## Finding the pressure that gave Si7Ge (Pmm2) a set volume per atom

Aim of this series: the pressure giving Si7Ge (Pmm2) a volume per atom of 20.40 Å³ within 0.05 Å³, found from runs with PET-OMat-S in UPET 0.3.1. The runs were limited to 0, 1, 2, 3 and 4 GPa. No other settings were possible.

The series began at 0 GPa, with a result of 20.77 Å³.
Result too high. Because pressure lowers the volume per atom, the search moved to 2 GPa, which returned 20.30 Å³.
With the target between the values found at 0 GPa and 2 GPa, the next setting chosen was 1 GPa. It gave 20.53 Å³.
No setting met the target of 20.40 Å³. The neighbouring settings 1 GPa and 2 GPa bracketed it, but neither result was within the tolerance. The closest was 2 GPa, with 20.30 Å³. A straight line between the two results reached the target at about 1.6 GPa.